The aim is to find the biaxial strain in the (001) plane at which the density of Ge3SnO8 (Pmmm) reaches 5.808 g/cm³, within 0.030 g/cm³. This is determined by calculations with PBE in Quantum ESPRESSO 7.5. Runs can be carried out at -3, -1.5, 0, +1.5 and +3 % and at no other settings.

The search was started at -3 %, where a value of 6.457 g/cm³ was obtained.

It is known that stretching a crystal usually lowers its density. Because the current value is too high, 0 % was chosen next, and it yielded 6.127 g/cm³.

A linear estimate from the last two results places the target near +2.9 %. The closest available setting is +3 %, which gave 5.817 g/cm³.

This lies within the tolerance, and the search was completed.

The runs are summarised below in chronological order.

\begin{tabular}{lr}
\hline
strain (\%) & density (g/cm³) \\
\hline
-3 & 6.457 \\
0 & 6.127 \\
3 & 5.817 \\
\hline
\end{tabular}